Out of 9 crystals of space group P-1 that contain sulfur, one is sought whose mean nearest-neighbour distance equals 2.422 Å within 0.020 Å. The mean nearest-neighbour distance is computed candidate by candidate with PBE+D3(BJ) in VASP. The mean atomic mass is already known for every candidate. The table below lists it.

```
candidate,mean atomic mass (u)
Zr3Se2S4,62.2
Hf3Se2S4,91.3
HgSbS3,83.7
As2S3,49.2
Sb8Te10SeS,118.1
CuH2SO5,19.7
P2S3,31.6
In2SeS,85.2
MnS2,39.7
```

In crystals of space group P-1 that contain sulfur, the mean nearest-neighbour distance has mostly increased with the mean atomic mass in earlier results. The search relies on this tendency when choosing candidates.

The calculation begins with MnS2 and yields 2.212 Å.

The value falls short of the target, so the search moves to a higher mean atomic mass. The next candidate, Zr3Se2S4, has 62.2 u. It yields 2.582 Å.

The last two results define a straight line that meets the target at a mean atomic mass near 52.5 u. The candidate As2S3, with 49.2 u, comes closest. The calculation gives 2.282 Å.

The search ends without a match. The results so far and the rule that guided the search put the mean atomic mass of the wanted crystal between 49.2 u and 62.2 u. None of the untried candidates falls in that range. The closest result was that of As2S3, at 2.282 Å.